The question is which of 10 films with (110) faces has an ionisation energy of 10.81 eV, within 0.09 eV. I answer it by calculating the candidates one after another with PBE0@PBE in GPAW 26.7.0. I did not relax the structures in this step. They come from an earlier relaxation with r2SCAN. Earlier calculations already provide the band gap of each candidate. I list these values here.

```
candidate      crystal structure                     film  band gap (eV)
CdSe(110)            zinc blende                    8.6 Å            2.8
ZnF2(110)                 rutile                    6.8 Å            6.7
MgO(110)               rock salt                   19.3 Å            4.5
Al3SbAs2(110)                  –  12 Å, Sb at the surface            1.7
AlAs(110)                      –  12 Å, As at the surface            2.3
Cd2Sn3O8(110)               C2/m                   10.9 Å            3.3
Li2SiO3(110)              Cmc2_1                   14.0 Å            6.6
SiC(110)             zinc blende          6.2 Å, H-capped            4.1
Al3As2P(110)                   –   12 Å, P at the surface            2.3
ZnO(110)             zinc blende                    9.7 Å            3.5
```

Earlier results for films with (110) faces show that those with a larger band gap mostly have a higher ionisation energy, and I used this to guide my choice. I started with MgO(110). Its ionisation energy comes out as 6.38 eV. The value is too low. So the next pick is ZnF2(110), whose band gap is larger, at 6.7 eV. It gives 10.87 eV. This is the crystal I was looking for, so the search ends after two runs.